For Mn2ZnS3 (Immm), the task is to tune the strain along [001] under uniaxial stress until the volume per atom is 15.611 Å³ to within 0.020 Å³. The calculations were done with PBEsol in the unnamed plane-wave code. For reference, the setup only allows runs at 0, +1.5, +3 and +4.5 %.

At 0 %, the first calculation comes out at 15.495 Å³.

The current value is too low, and stretching a crystal usually gives it more volume. That makes +3 % the sensible next step. It gave 15.755 Å³.

From the last two runs, a linear estimate gives about +1.3 %. The next run is at +1.5 %, the closest setting available, and it gives 15.621 Å³.

That's within the tolerance, so the search is done.